Goal: among 13 crystals that contain barium, find one whose formation energy is -2.83 eV/atom, allowing 0.07 eV/atom either way. We run MACE-MPA-0 in MACE for one candidate at a time. The table below lists the volume per atom for each candidate, as found in earlier calculations.

\begin{tabular}{lrr}
\hline
candidate & structure & volume per atom (Å³) \\
\hline
Ba4ZnCu2HgO8 & I4/mmm & 18.488 \\
Ba2TaAsO6 & P4/mmm & 14.645 \\
Ba2SrHf3O9 & P4/mmm & 14.641 \\
Ba3CaN2O & P4/mmm & 24.859 \\
Ba2LaCu3O6 & P4/mmm & 15.882 \\
Ba2Ge2SO5 & Pmm2 & 16.204 \\
BaZrAl4SiGe3 & Pm & 21.701 \\
Ba2TiPbO6 & P4mm & 15.047 \\
Ba2Zr3NbPb2O12 & I4mm & 15.030 \\
Ba3LiRu2O9 & P6\_3/mmc & 14.324 \\
BaZrCuO4 & I4mm & 14.009 \\
BaTi2SnO6 & Fm-3m & 12.701 \\
BaZnSeO & Pm & 23.340 \\
\hline
\end{tabular}

To choose among the candidates, we lean on earlier results for crystals that contain barium. In those, a larger volume per atom mostly came with a higher formation energy. First up is BaZrCuO4, with a formation energy of -2.37 eV/atom. That is too high. The next candidate, BaTi2SnO6, has a smaller volume per atom (12.701 Å³) and gives -2.79 eV/atom. The result falls inside the tolerance, so this crystal is the one we were after.